This search looked for the biaxial strain in the (001) plane at which NbNi3 (Pmmn) had a volume per atom of 11.93 Å³, within 0.02 Å³. All runs used PET-MAD-S 1.6 in UPET. Runs could be carried out only at -3, -2, -1 and 0 %.

The search began with a run at -2 % and a result of 11.80 Å³.
The next setting followed from physics: stretching a crystal usually gives it more volume. As the value was too low, we ran 0 %, which gave 12.06 Å³.
A linear estimate from the last two runs put the target at about -1.0 %, so we ran at -1 %, the closest setting available. It gave 11.93 Å³.
That result was close enough to 11.93 Å³, so the search stopped after three runs.